Tuning the density of Ba2ZrTiO6 (Fm-3m) by changing the strain along [001] under uniaxial stress

The task was to find the strain along [001] under uniaxial stress that brought the density of Ba2ZrTiO6 (Fm-3m) to 6.15 g/cm³, within 0.01 g/cm³. Each run was a SevenNet-0+D3(BJ) calculation done in SevenNet 0.13.0. We restricted ourselves to -3.6, -2.4, -1.2 and 0 %, because no calculations could be carried out at any other setting.

We started at 0 % and got 6.07 g/cm³. We were too low at this stage. Since stretching a crystal usually lowers its density, we moved to -2.4 %, on the side that should correct this. That run gave 6.15 g/cm³. That was close enough, and the search ended here.